To find the pressure at which NaYAsBr (R3m) has a density of 4.361 g/cm³, within 0.040 g/cm³, a series of LDA calculations was run in Quantum ESPRESSO 7.5. Runs can be performed at 0, 2, 4, 6 and 8 GPa, and at no settings in between.

We start at 6 GPa, where the calculation yields 4.981 g/cm³. At this point the result is too high. It is known that pressure raises the density. This points the search toward 4 GPa, where the value is 4.811 g/cm³. A linear estimate from the last two results places the target near -1.3 GPa, so the next run is at 0 GPa, the closest available setting. It yields 4.373 g/cm³. That value is close enough to the target of 4.361 g/cm³, and no further runs are needed.